PBEsol calculations in VASP are used to find the biaxial strain in its plane at which ScSbTe2Se (single layer) has a maximum zone-centre phonon frequency without LO shift of 235.84 cm⁻¹, to within 1.00 cm⁻¹. Calculations can be done at -2.4, -1.2, 0, +1.2 and +2.4 % only.

Starting at +1.2 %, the result is 239.50 cm⁻¹. This is too high, but one point gives no direction. Trying 0 %, which gives 246.18 cm⁻¹. Drawing a straight line through the last two results gives about +1.9 %. +2.4 % is the nearest setting and yields 233.03 cm⁻¹. Neither +1.2 % nor +2.4 % gives a result within the tolerance, although the target of 235.84 cm⁻¹ lies between them and no setting lies between the two. The nearer result comes from +2.4 %: 233.03 cm⁻¹. Interpolating linearly gives roughly +1.9 % for the setting that would hit the target.